Locating the biaxial strain in the (001) plane at which TiO2 (C2/m) attains a prescribed density

Calculations with PBEsol in VASP 6.6.1 are used to determine the biaxial strain in the (001) plane at which TiO2 (C2/m) attains a density of 3.856 g/cm³, to within 0.010 g/cm³. At our disposal are runs at the settings -3, -1.5, 0, +1.5 and +3 % and at no others, and it is within this set that the answer has to be found.

We begin at 0 %, where the calculation gives 3.732 g/cm³.

It is known that stretching a crystal usually lowers its density. With the current value too low, this fixes the side on which the search must continue, and the run with −3 % returned 3.854 g/cm³.

This meets the target 3.856 g/cm³ within the tolerance, which concludes the search after two runs.